## Search over the biaxial strain in the (100) plane for a target phonon-limited electron mobility at 300 K of MgZnO2 (P-4m2)

For MgZnO2 (P-4m2), the biaxial strain in the (100) plane giving a phonon-limited electron mobility at 300 K of 199.8 cm²/(V s) (within 1.0 cm²/(V s)) is determined by a series of PBEsol runs in Quantum ESPRESSO. For the mobility, the bands were fitted to HSE06 in VASP, and the electron–phonon couplings come from a GGA in Quantum ESPRESSO. Calculations are available for -2, -1, 0, +1 and +2 % only.

Starting at 0 %, a value of 191.3 cm²/(V s) is obtained.

Too low a value is obtained, so a second run is made at +1 % to establish the direction. The result is 195.8 cm²/(V s).

From the last two runs, a straight line suggests about +1.9 %. The closest setting available is +2 %, which yields 200.4 cm²/(V s).

This is within the tolerance, and the search is ended.